# Crystals that contain silver screened by density

Calculations with PBEsol in VASP 6.6.1 are used to find which of 13 crystals that contain silver has a density of 7.786 g/cm³. Candidates are taken one by one, and a deviation of up to 0.200 g/cm³ is accepted.

For each candidate, the mean atomic mass is already available:

| candidate | structure | mean atomic mass (u) |
|---|---|---|
| CdAg2GeSe4 | I-42m | 89.6 |
| Li4AlAgPd2 | R-3m | 46.9 |
| Cd2Cu3AgSn2Se8 | C2 | 87.0 |
| GaCd2AgO4 | P2/m | 58.3 |
| Zr2Ag | I4/mmm | 96.8 |
| Li4AlCu2Ag | R-3m | 36.2 |
| ZnCuAgSnSe4 | I-4 | 83.9 |
| K3Ag | Cu3Au type | 56.3 |
| AlAgS2 | R-3m | 49.7 |
| InNi4Ag | P-6m2 | 76.2 |
| Ag2AuBi2 | Cmce | 166.1 |
| BaAg2GeSe4 | I-42m | 92.7 |
| GaAgSeS | P-4 | 72.2 |

In crystals that contain silver, as earlier results show, the density mostly rises with the mean atomic mass: a higher mean atomic mass goes with a higher density. This guides the search.

The first calculation, for Li4AlCu2Ag, gives 4.454 g/cm³. The value lies below the target, so the next candidate needs a higher mean atomic mass. InNi4Ag, with 76.2 u, gives 9.711 g/cm³. Joining the last two results by a straight line suggests a mean atomic mass of about 61.6 u. GaCd2AgO4, at 58.3 u, is the nearest remaining candidate and gives 7.871 g/cm³. This is the crystal the search was aiming for.